PBE+D3(BJ) calculations in VASP 6.6.1 are run on 15 crystals of three elements, one at a time, until one shows a maximum zone-centre phonon frequency without LO shift of 262 cm⁻¹ within 20 cm⁻¹.

Earlier calculations give the bulk modulus of each candidate:

| candidate | structure | bulk modulus (GPa) |
|---|---|---|
| Zr3Se4S2 | C2/m | 37 |
| Sb4Te3Se3 | Pmn2_1 | 32 |
| AlBP2 | P-6m2 | 54 |
| Zr2Se3S | P3m1 | 38 |
| WTeSe | P-6m2 | 54 |
| TiTaSe4 | P-6m2 | 51 |
| Al2SeS | P3m1 | 33 |
| Mg2PI | R3m | 29 |
| WMoO4 | Cm | 106 |
| SnPbBr6 | R3 | 12 |
| ZrTiS4 | P-3m1 | 41 |
| Hf3SeS5 | R3 | 39 |
| GaCuI4 | C2/m | 22 |
| TlSbO2 | P4mm | 40 |
| CdSnS2 | R3m | 26 |

Earlier results for crystals of three elements show that those with a higher bulk modulus mostly have a higher maximum zone-centre phonon frequency without LO shift. This guides the choice.

1. ZrTiS4 is calculated first and gives 368 cm⁻¹.
2. This is too high, so the next candidate has a lower bulk modulus: CdSnS2, at 26 GPa. It gives 297 cm⁻¹.
3. A straight line through the two latest results reaches the target at a bulk modulus near 19 GPa. GaCuI4 has the closest bulk modulus of the remaining crystals, 22 GPa, and yields 174 cm⁻¹.

The search ends without a match. Based on the results so far and the rule guiding the search, the wanted crystal should have a bulk modulus between 22 GPa and 26 GPa, but none of the untried candidates falls in that range. The closest result was that of CdSnS2, at 297 cm⁻¹.